Ge3N4 (P31c): the band gap as a function of the biaxial strain in the (0001) plane

For Ge3N4 (P31c), the band gap is to be brought to 2.509 eV, within 0.050 eV, by varying the biaxial strain in the (0001) plane. Calculations with r2SCAN in VASP supply the values. Results can be obtained at -2, -1, 0, +1 and +2 %, but not at intermediate settings.

Run one is made at 0 % and gives 2.712 eV. A second point is needed, as the first is too high and says nothing about the trend. At -2 % the value is 3.124 eV. By a linear estimate from the two most recent runs, the target lies at about +1.0 %. At +1 %, the nearest available setting, the result is 2.478 eV. This is within the tolerance, and the search ends.